For CoPtO2 (R-3m), I want the biaxial strain in the (0001) plane that puts the maximum zone-centre phonon frequency without LO shift at 734.02 cm⁻¹, within 0.50 cm⁻¹. The runs use r2SCAN in the unnamed plane-wave code. Only the settings -1.2, 0, +1.2 and +2.4 % can be calculated here.

My first run is at +1.2 % and yields 728.42 cm⁻¹.

This is below the target, and one run does not show which way to move. A second run at 0 % gives 731.55 cm⁻¹.

A straight line through the last two runs reaches the target at about −0.9 %. The nearest available setting is −1.2 %, which gives 734.12 cm⁻¹.

That is close enough to the target of 734.02 cm⁻¹, and the search ends here.